We search for the biaxial strain in the (001) plane that brings the minimum optical phonon frequency of NiCu2 (I4/mmm) to 165 cm⁻¹ ± 1 cm⁻¹. All runs use PET-MAD-S 1.6 in UPET 0.3.1. Only the settings -0.8, 0, +0.8 and +1.6 % can be used.

The search begins at 0 %, which gives 157 cm⁻¹.

The value is below the target. To find the direction, we run at +0.8 % and get 161 cm⁻¹.

A linear estimate from the last two runs puts the target near +1.60 %. We run at +1.6 %, the closest setting, and get 166 cm⁻¹.

This value is within the tolerance of the target. The search took three runs in total.

The table below lists all runs in the order they were made.

```
strain (%)  min. optical phonon at Γ (cm⁻¹)
0                                       157
0.8                                     161
1.6                                     166
```